**Finding the biaxial strain in the (110) plane that gives GaN (rock salt) a chosen in-plane stress**

At which biaxial strain in the (110) plane does the in-plane stress of GaN (rock salt) come to −4.7 GPa, within 0.9 GPa? Calculations with HSE06 in the unnamed plane-wave code answer this. Runs are available only at the following settings: -1.5, -0.75, +0.75 and +1.5 %.

The search starts at +0.75 %, which gives 4.3 GPa. At this point the value is too high. We know that more stretching needs more tensile stress. Following that, the next choice is −1.5 %, and the result is −9.2 GPa. A straight line through the last two runs reaches the target at about −0.75 %. The nearest available setting is −0.75 %, which gives −4.5 GPa. This meets the target: −0.75 %, with −4.5 GPa.